At which biaxial strain in the (0001) plane does the volume per atom of TiCo6Si3Ge3 (P3m1) reach 12.022 Å³, within 0.020 Å³? Calculations with CHGNet 0.3.0 in the chgnet package answer this. Runs could be performed at -3, -2, -1 and 0 % and at no other settings.

At 0 %, the first run yields 12.400 Å³.

The value so far was too high. Since stretching a crystal usually gives it more volume, the next run moved to -2 %, which gave 12.143 Å³.

Drawing a straight line through the last two results puts the target near -2.9 %, so the next run is at -3 %, the closest setting available. It gives 12.027 Å³.

That result is within the tolerance, and no further runs were needed.